The question addressed here is which biaxial strain in the (001) plane yields a maximum zone-centre phonon frequency without LO shift of 241 cm⁻¹ for TiCo (CsCl type), within 1 cm⁻¹. It is answered by r2SCAN calculations in VASP. The settings accessible to the calculations are restricted to -1.5, -0.75, 0, +0.75 and +1.5 %.

The first calculation, at 0 %, gives 244 cm⁻¹. With the value too high and the direction of change not yet known, a second setting, −1.5 %, is tried. This gives 253 cm⁻¹.

A straight line through the last two results reaches the target at about +0.50 %. The nearest available setting, +0.75 %, gives 241 cm⁻¹. The result therefore agrees with the target of 241 cm⁻¹ within the tolerance, so no further runs were made. In total, three runs were required.